For Zn3AlInO6 (R3m), the biaxial strain in the (0001) plane is sought at which the density equals 5.89 g/cm³ to within 0.01 g/cm³. The calculations employ LDA and were run in SIESTA 5.4.2. The available settings are limited to -1, -0.5, 0, +0.5 and +1 %, and calculations at intermediate values are not possible.

The initial run was made at +1 % and produced 5.79 g/cm³. The value obtained so far is too low. Since stretching a crystal usually lowers its density, the next run was made at 0 %, which gives 5.86 g/cm³. A straight line through the last two runs reaches the target at about -0.43 %. The nearest available setting is -0.5 %, which gave 5.89 g/cm³. This lies within the tolerance of the target, and the search is concluded after three runs.

All of the runs discussed in this section are collected below in chronological order.

```
strain (%)  density (g/cm³)
1                      5.79
0                      5.86
-0.5                   5.89
```